Target: a formation energy of -0.9857 eV/atom, within 0.0800 eV/atom, among 10 crystals that contain chlorine. Candidates are calculated one at a time with PET-OMAD-S+D3(BJ) in UPET. Earlier calculations give the following values of volume per atom for the candidates.

```
candidate	structure	volume per atom (Å³)
CsRbBa2Cl6	P4/mmm	40.185
BeCl2	CdI2 type	16.578
Zn2NCl	R3m	15.679
Zn2NCl	P3m1	15.696
CsPbCl3	Pnma	30.550
Cd3Bi2S2Cl8	C2/m	24.557
NaLiCl2	P4/mmm	18.443
YScCl6	R3	26.007
SnCl4	P2/c	25.124
Cu4BrCl3	P-43m	18.604
```

The choice relies on earlier results for crystals that contain chlorine: where the volume per atom is larger, the formation energy is mostly lower.

CsRbBa2Cl6 is calculated first: -2.3169 eV/atom. The value is too low. YScCl6, with a smaller volume per atom of 26.007 Å³, comes next and gives -2.3294 eV/atom. The result for YScCl6 moved away from the target, against the rule of thumb. Volume per atom is not all that counts. The search continues. As the value is below the target, Zn2NCl (P3m1) is chosen next for its smaller volume per atom of 15.696 Å³, and it gives -0.3381 eV/atom. By a linear estimate from the last two results, the target lies at about 19.049 Å³ in volume per atom. Next is Cu4BrCl3 (18.604 Å³): -0.3593 eV/atom. Above target. SnCl4, whose volume per atom is larger at 25.124 Å³, gives -1.0413 eV/atom. This crystal satisfies the search for -0.9857 eV/atom. Total: five runs.